For Si3Ge3N8 (R-3m), we want the share of Si replaced by Sn that gives a transverse speed of sound of 4.64 km/s within 0.10 km/s. Calculations with PET-OMAD-S in UPET 0.3.1 settle this. The set of possible settings is limited to 0, 33.3, 66.7 and 100 %.

We start at 33.3 % and obtain 5.38 km/s. Too high so far, and with one point the direction is unknown. The run at 0 % gives 6.26 km/s. A straight line through the two latest results hits the target at about 61 %. The closest setting is 66.7 %, with a result of 4.59 km/s. That is close enough to the target of 4.64 km/s, and the search stops.